Search among crystals that contain ruthenium for a specified mean nearest-neighbour distance

Among 11 crystals that contain ruthenium, a crystal with a mean nearest-neighbour distance of 2.603 Å ± 0.020 Å is sought. Candidates are calculated one after another using VASP 6.6.1 at the LAK level. The mean atomic mass is known for all candidates, as shown in the table.

| candidate | structure | mean atomic mass (u) |
|---|---|---|
| IrRu | R-3m | 146.64 |
| TaRuAs | half-Heusler | 118.98 |
| RuP2 | Pnnm | 54.34 |
| Ba2RuSnO6 | P4/mmm | 59.04 |
| TaRuBi | half-Heusler | 163.67 |
| LaRu2Si2 | I4/mmm | 79.44 |
| RuP4 | P2_1/c | 44.99 |
| TaRuP | half-Heusler | 104.33 |
| SrCaRu2O6 | Fm-3m | 42.58 |
| TaRuSb | half-Heusler | 134.59 |
| RuO2 | rutile | 44.36 |

The choice of candidates is guided by earlier results for crystals that contain ruthenium, in which a higher mean atomic mass mostly goes with a larger mean nearest-neighbour distance.

1. The search begins with TaRuBi, giving 2.751 Å.
2. Since the value was above the target, TaRuSb was tried next, with a lower mean atomic mass of 134.59 u. The result was 2.695 Å.
3. A straight line through the last two results put the target at a mean atomic mass of about 86.82 u. Of the remaining candidates, LaRu2Si2 came nearest (79.44 u) and gave 2.577 Å.
4. Joining the last two results by a straight line, the target corresponds to a mean atomic mass of approximately 91.59 u. The calculation for TaRuP, the nearest remaining candidate at 104.33 u, gave 2.544 Å.
5. The value obtained for TaRuP runs counter to the rule of thumb, indicating that the mean atomic mass is not all that matters. The search is therefore continued. To bring the value up, the next pick had a higher mean atomic mass. It was TaRuAs, whose mean atomic mass was 118.98 u, and the result was 2.596 Å.

The value falls within the tolerance, so the search was stopped at this crystal.